Search over share of As replaced by P for the formation energy of AlGa3In2As6 (C2)

AlGa3In2As6 (C2), formation energy. Want −0.380 eV/atom, within 0.003 eV/atom. Will scan share of As replaced by P. PBE calculations in VASP 6.6.1. Settings are limited to 0, 16.7, 50, 83.3 and 100 %. Other values cannot be run.

At 83.3 % the value is −0.366 eV/atom. Too high. One run does not show which way to go. Second run at 100 %: −0.380 eV/atom. This meets the target of −0.380 eV/atom. Done after two runs.